**Determination of the pressure yielding a specified minimum direct gap for AlIn2As2P (Cm)**

A minimum direct gap of 0.901 eV, within 0.060 eV, was sought for AlIn2As2P (Cm) by varying the pressure. All runs were performed with PBEsol in GPAW. The structures used had been relaxed beforehand with PBE. Only the values 0, 2, 4 and 8 GPa can be sampled in the calculations.

At 0 GPa, the first calculation yielded 0.398 eV. With the first run placed at the end of the range and its value found to be too low, the settings on one side were excluded. The calculation at 4 GPa followed and gave 0.758 eV.

Continuing in the same direction, a run was made at 8 GPa, which yielded 1.051 eV. The search ended without a suitable setting. The target of 0.901 eV lies between the results for the neighbouring settings 4 GPa and 8 GPa, but neither is within the tolerance. The closer of the two is 4 GPa, with 0.758 eV, and a straight line between the two results reaches the target at about 6.0 GPa.